# A target band gap among crystals that contain tin

Which crystal, of 12 crystals that contain tin, reaches a band gap of 0.9 eV, within 0.2 eV? Candidates are calculated singly with GLLB-SC in GPAW. Structures had been relaxed with PBE before these calculations.

The table lists the known mean atomic mass for each candidate.

\begin{tabular}{lr}
\hline
candidate & mean atomic mass (u) \\
\hline
HfSnO4 (P-42\_1m) & 60.20 \\
SnPbSeS (R3m) & 109.24 \\
ZrSn3S8 (R-3m) & 58.65 \\
SiGeSnN4 (P2\_1/m) & 39.35 \\
SnS2 (I-42d) & 60.94 \\
Zr3SnO8 (I-42m) & 43.36 \\
SrSnSe2 (Imma) & 91.07 \\
Mg2GeSnN4 (Pc) & 37.00 \\
Rb2Sn2O3 (R-3m) & 65.19 \\
SrSc2SnO6 (R32) & 39.22 \\
Mg2SiSnN4 (I-4) & 31.43 \\
SnSO (P2\_13) & 55.59 \\
\hline
\end{tabular}

The choice is guided by earlier results for crystals that contain tin: where the mean atomic mass is higher, the band gap is mostly smaller.

The search starts with Rb2Sn2O3, which gives 2.7 eV.

That is too high, so the next candidate has a higher mean atomic mass: SrSnSe2, at 91.07 u. It gives 0.8 eV.

This crystal meets the target of 0.9 eV, and the search ends after two runs.